Finding the pressure that gives RuO4 (C2/c) a chosen lattice parameter a

The aim is to find the pressure at which RuO4 (C2/c) has a lattice parameter a of 8.988 Å, to within 0.030 Å. Each trial setting is calculated with rev-vdW-DF2 using VASP. Runs are available at 0, 2, 4, 6 and 8 GPa and at no other settings.

The first run, at 0 GPa, gives 9.267 Å. The value obtained so far is too high. Since pressure usually shortens the lattice parameters, the next run uses 2 GPa, which gives 8.970 Å. The result is close enough to the target of 8.988 Å, and no further runs are needed.